A crystal with a target ionisation energy among sheets that contain cadmium

The question is which of 9 sheets that contain cadmium has an ionisation energy of 8.25 eV, within 0.08 eV. The ionisation energy is calculated with LDA in GPAW 26.7.0, one candidate at a time. The structures used here were relaxed beforehand with PBE+D3(BJ). Previous calculations provide the band gap for all candidates, as follows:

| candidate | form | band gap (eV) |
|---|---|---|
| CdPbI4 | single layer | 2.35 |
| CdPb3O4 | single layer | 1.44 |
| CdCl2 | 5 layers | 3.22 |
| ZnCd2Cl6 | 2 layers | 3.66 |
| CdI2 | parallel, I over Cd | 2.24 |
| MgCdCl4 | 2 layers | 3.88 |
| TiCdCl6 | single layer | 1.92 |
| CdHgCl4 | 2 layers | 2.45 |
| ZnCdCl4 | 3 layers | 3.62 |

Earlier results for sheets that contain cadmium point to a rule that holds for most of them: a larger band gap goes with a higher ionisation energy. The candidates were picked on that basis. The first candidate is CdPbI4, with an ionisation energy of 6.12 eV. That is too low, so the next candidate has a larger band gap: ZnCd2Cl6, at 3.66 eV. It gives 8.16 eV. Too low. I moved to a larger band gap with MgCdCl4 (3.88 eV), which gives 8.24 eV. That meets the target of 8.25 eV, and the search stops after three runs.